## Progress report: pressure and the volume per atom of TaVO5 (Pm)

My target is a volume per atom of 11.198 Å³ for TaVO5 (Pm), with a tolerance of 0.050 Å³. I vary the pressure and calculate each setting with LDA in VASP. I have set up calculations at 0, 3, 6 and 9 GPa only. Settings between these values are not possible.

My first calculation was at 0 GPa. The result is 11.916 Å³. The value so far was too high. Since pressure lowers the volume per atom, I moved to 3 GPa, on the side this points to, and obtained 11.572 Å³. Drawing a straight line through the last two results, I estimate the target at roughly 6.3 GPa. I ran the closest available setting, 6 GPa, and got 11.168 Å³. This meets the target within the tolerance, so I concluded the search after three runs.